The question was at which thickness of a film with (001) faces the mean nearest-neighbour distance of VNi2 (Immm) reaches 2.5023 Å, within 0.0004 Å. We answered it with PET-OMat-S calculations in UPET. Runs were only possible at 7.5, 11.3, 15 and 18.8 Å.

Starting at 18.8 Å, we obtained 2.5048 Å.

After the first run at the end of the range gave too high a value, the only settings left were on one side of it. We ran 11.3 Å next. The result was 2.5012 Å.

The results at 11.3 Å and 18.8 Å bracketed the target. A run at 15 Å, in between, gave 2.5021 Å.

This was within the tolerance, so the search ended after three runs.